# Finding the share of Co replaced by Ir for a set mean nearest-neighbour distance in GaCo (CsCl type)

The search varies the share of Co replaced by Ir until the mean nearest-neighbour distance of GaCo (CsCl type) matches 2.5427 Å within 0.0070 Å, using MACE-MPA-0 in MACE. Only the settings 0, 25, 50, 75 and 100 % are available for this search.

Starting at 100 %, the calculation gives 2.6429 Å. The first result, from a setting at the end of the range, lies above the target. The remaining settings all lie on one side, and the search picks 50 % from them. This run returns 2.5861 Å. The step went the right way and stopped short, so the run at 25 %, further along, follows and gives 2.5454 Å. This result is close enough to 2.5427 Å, and the search ends after three runs.

For reference, the table lists each run in the order in which it was performed.

| share replaced (%) | mean nearest-neighbour distance (Å) |
|---|---|
| 100 | 2.6429 |
| 50 | 2.5861 |
| 25 | 2.5454 |